## Locating a chosen linear thermal expansion coefficient at 300 K among crystals of space group I4/mmm

Among 9 crystals of space group I4/mmm, we seek one with a linear thermal expansion coefficient at 300 K of 7.5 ×10⁻⁶/K within 0.6 ×10⁻⁶/K. The calculations use PET-OMAD-S as implemented in UPET 0.3.1, one candidate at a time. Previous calculations provide the bulk modulus for all candidates. The table below collects them.

<table>
<tr><th>candidate</th><th>bulk modulus (GPa)</th></tr>
<tr><td>CaNi2As2</td><td>93</td></tr>
<tr><td>CaPd2P2</td><td>120</td></tr>
<tr><td>Ca2As</td><td>41</td></tr>
<tr><td>SrAg2Si2</td><td>78</td></tr>
<tr><td>LaOs2Si2</td><td>138</td></tr>
<tr><td>KRh2P2</td><td>55</td></tr>
<tr><td>Rb2HgO2</td><td>27</td></tr>
<tr><td>TaW2</td><td>251</td></tr>
<tr><td>SrAg2Ge2</td><td>67</td></tr>
</table>

The choice of candidates follows a trend in earlier results for crystals of space group I4/mmm. There, a higher bulk modulus mostly comes with a smaller linear thermal expansion coefficient at 300 K.

Our first candidate, SrAg2Si2, yields 16.0 ×10⁻⁶/K. The result is too high. We therefore pick a crystal with a higher bulk modulus: LaOs2Si2, at 138 GPa. It gives 7.1 ×10⁻⁶/K. With this result inside the tolerance, the search identifies this crystal and stops.